On the choice of biaxial strain in the (0001) plane that gives Ru3Mo (P6_3/mmc) a desired mean nearest-neighbour distance

We ask what biaxial strain in the (0001) plane brings the mean nearest-neighbour distance of Ru3Mo (P6_3/mmc) to 2.6771 Å, allowing a deviation of 0.0004 Å. The answer is sought through calculations with r2SCAN in the unnamed plane-wave code. At our disposal are runs at the settings -1.5, 0, +1.5 and +3 % and at no others, and it is within this set that the answer has to be found.

A first calculation at +3 % yields 2.6644 Å. The search began at an end of the available settings, where the result proved too low. With every remaining option on the opposite side, the natural next step was +1.5 %, and it produced 2.6734 Å.

Moving on in the same direction, as the last step did not go far enough, we reach 0 %, where the calculation gives 2.6770 Å. The result falls within the tolerance of the target, and the search is complete after three runs.